A target formation energy among crystals that contain hafnium

The aim is a formation energy of -0.89 eV/atom, within 0.03 eV/atom, among 13 crystals that contain hafnium. Each candidate gets its own PBE+D3(BJ) calculation in GPAW. Earlier calculations already give the mean nearest-neighbour distance of every candidate, listed below.

```
candidate            mean nearest-neighbour distance (Å)
HfTi4Se5S5 (P3m1)                                 2.4898
HfNbPtSe6 (P3m1)                                  2.5949
HfSn3Se6S2 (P3m1)                                 2.6663
ZrHfTi2S8 (P2/m)                                  2.4514
ZrHfCl8 (P-1)                                     2.3882
Hf3Te2Se3S (Cm)                                   2.6560
HfSnCl8 (P2)                                      2.3930
HfTaVSe6 (P3m1)                                   2.5855
Hf3Ti2Te4Se6 (P3m1)                               2.6858
ZrHf4Se10 (C2/m)                                  2.6694
ZrHf2Se5S (P3m1)                                  2.6451
HfTi2WS8 (P-6m2)                                  2.4536
HfNb3S8 (P-3m1)                                   2.4770
```

For crystals that contain hafnium, past results show a larger mean nearest-neighbour distance usually together with a higher formation energy. Candidates are picked accordingly.

First candidate: HfTi2WS8, with a formation energy of -1.21 eV/atom. The result lies below the target, so the search moves to a larger mean nearest-neighbour distance. HfTaVSe6, at 2.5855 Å, gives -0.90 eV/atom. This is the crystal we were looking for, so the search stops here.